Searching among crystals of space group P-43m for a crystal with a chosen longitudinal speed of sound

Which of 10 crystals of space group P-43m has a longitudinal speed of sound of 4.76 km/s, to within 0.10 km/s? The longitudinal speed of sound is calculated for one candidate after another with PBEsol in VASP. Listed here is volume per atom for the candidates, as found in earlier calculations.

\begin{tabular}{lr}
\hline
candidate & volume per atom (Å³) \\
\hline
Ga4Sb3As & 27.048 \\
Nb4Fe4SbAs3 & 15.448 \\
Ti4PdPt3Sn4 & 19.375 \\
Al4Sb3As & 27.632 \\
Cu4I3Br & 25.159 \\
Mn3BeSe4 & 22.587 \\
Cu4IBr3 & 22.925 \\
Mg3ZnO4 & 11.884 \\
In4P3N & 22.580 \\
In4Sb3As & 33.003 \\
\hline
\end{tabular}

For crystals of space group P-43m, earlier results indicate that longitudinal speed of sound mostly falls where volume per atom is larger. The search uses this to pick candidates.

A first calculation on Nb4Fe4SbAs3 yields 6.27 km/s.

Too high. Next is Cu4IBr3, whose volume per atom of 22.925 Å³ is larger, with a result of 3.56 km/s.

Joining the last two results by a straight line gives a volume per atom of about 19.614 Å³. Ti4PdPt3Sn4, with 19.375 Å³, is nearest among those left and yields 4.82 km/s.

That matches 4.76 km/s closely enough, so the search stops after three runs.